Calculations with PET-OMAD-S in UPET are used to locate the biaxial strain in the (0001) plane at which the mean nearest-neighbour distance of LiRhO2 (R-3m) reaches 2.072 Å to within 0.001 Å. Runs are limited to -3, -2, -1 and 0 %, and no intermediate settings are available.

We begin at 0 %, which gives 2.079 Å.

So far the value is too high. It is known that stretching a crystal usually moves its atoms apart. The search therefore moves to -2 %, which gives 2.066 Å.

A straight line through the last two runs reaches the target at about -1.1 %. The nearest available setting is -1 %, which gives 2.072 Å.

This agrees with the target of 2.072 Å within the tolerance, and the search ends after three runs.

All runs mentioned in this section appear in the table that follows, arranged in the order of their execution.

```
strain (%)  mean nearest-neighbour distance (Å)
0                                         2.079
-2                                        2.066
-1                                        2.072
```